The aim of this series of runs is to find the biaxial strain in the (0001) plane at which the band gap of LaCo3B4O12 (R32) reaches 1.92 eV, within 0.01 eV. Each run is an LAK calculation in VASP 6.6.1. The crystal structures used here had already been relaxed with PBEsol before these calculations were run. Runs can be carried out at 0, +1, +2 and +3 % and at no other settings.

At 0 %, the starting point, the calculation yields 2.04 eV. The search began at one end of the settings, where the result turned out too high. Only one direction was left open after that, and the following run, at +2 %, gave 1.92 eV. That result lies close enough to the target of 1.92 eV, and no further runs were needed.